A series of rev-vdW-DF2 calculations with VASP was used to identify the biaxial strain in the (001) plane at which the band gap of Ba2SnO4 (I4/mmm) comes to 2.798 eV, within 0.010 eV. Calculations are available only at the following settings: -1.6, -0.8, 0, +0.8 and +1.6 %.

An initial calculation at 0 % yields 2.654 eV. The value falls short of the target. To establish the direction of change, a second calculation was performed at +1.6 %, yielding 2.523 eV.

The straight line through the last two points meets the target at roughly -1.76 %. We therefore ran -1.6 %, the nearest available setting, and obtained 2.798 eV. The tolerance is thus satisfied, and the search terminates after three runs.